Which of 13 crystals that contain mercury has a band gap of 1.416 eV, within 0.100 eV? The band gap is calculated with mBJ in VASP, one candidate at a time. Before the property calculations, each structure was relaxed with r2SCAN.

The candidates and their known mean atomic mass:

| candidate | structure | mean atomic mass (u) |
|---|---|---|
| Ba2HgB2O6 | R-3m | 53.9 |
| HgSnH2O4 | Pmc2_1 | 48.2 |
| AgHgAsS3 | Cc | 79.9 |
| TiHg2Se4 | I-4 | 109.3 |
| AgHgSbS3 | Cc | 87.7 |
| Hg4Te2SeS | Pmm2 | 146.1 |
| Sr2HgB2O6 | R-3m | 44.9 |
| Na2HgSe2 | I4/mmm | 80.9 |
| Zn3CdHgSe5 | Imm2 | 90.4 |
| Zn3HgSeS3 | R3m | 71.5 |
| MgHg2O3 | P3m1 | 78.9 |
| MgHgPb2As4 | I-4 | 117.4 |
| Zn2Hg2SeS3 | P3m1 | 88.4 |

Earlier results for crystals that contain mercury show that those with a higher mean atomic mass mostly have a smaller band gap. This guides the choice of candidates.

First run: TiHg2Se4, giving 0.995 eV. Since that is too low, Zn2Hg2SeS3, with a lower mean atomic mass of 88.4 u, is next. Result: 1.363 eV. That is the crystal sought. Search complete after two runs.